The runs below search for the thickness of a film with (110) faces that gives CuInS2 (I-42d) a band gap of 1.487 eV, allowing 0.020 eV either way. They were done with HSE03 in VASP. Before these calculations, all structures were relaxed with a different method, r2SCAN. The settings covered by the runs are 3.9, 5.8, 7.8 and 9.7 Å. No other settings can be checked with this data.

The first run, at 5.8 Å, gives 1.748 eV. That is too high, but one result alone does not tell which way to move. So the next run is at 7.8 Å, which gives 1.553 eV. Since the last step did not go far enough, 9.7 Å is tried next, and it gives 1.496 eV. Since this falls within the tolerance, the search is complete.